## Matching a desired volume per atom among crystals of three elements

This search aims to find which of 9 crystals of three elements reaches a volume per atom of 15.766 Å³, to within 0.500 Å³. The calculations use PBE in GPAW 26.7.0, one crystal after another. The mean atomic mass of all candidates is already available and is shown below.

```
candidate  structure  mean atomic mass (u)
TaMn4Al8      I4/mmm                  47.4
Na5ICl4       P4/mmm                  38.4
SrZrFe4        F-43m                  67.0
Al2CS            R3m                  24.5
Lu2MgSe4      spinel                  98.6
Sc3AlN         Pm-3m                  35.2
Si3SnO8           P3                  27.6
Ga2TeSe         Fmmm                  86.5
Ge2SnPb        P-4m2                 117.8
```

Past results for crystals of three elements suggest that a higher mean atomic mass mostly comes with a larger volume per atom. The search leans on that tendency when picking candidates.

To start with, TaMn4Al8 is calculated and gives 13.917 Å³. Since the value is below the target, the search moves to a crystal with a higher mean atomic mass, namely SrZrFe4 (67.0 u), which gives 16.118 Å³. That falls inside the tolerance, so this is the crystal the search set out to find.